### Which pressure gives ZnAlGaSe4 (I-4) the wanted band gap

At which pressure does the band gap of ZnAlGaSe4 (I-4) reach 2.62 eV, within 0.01 eV? We answer this with r2SCAN calculations in the unnamed plane-wave code. We can run calculations only at 0, 0.5, 1 and 2 GPa.

We start at 0 GPa and obtain 2.54 eV. Because the first run already sits at an extreme setting and its value is too low, the search can only move in one direction. The next run takes 1 GPa and yields 2.62 eV. This lies within the tolerance of the target, so the search ends here.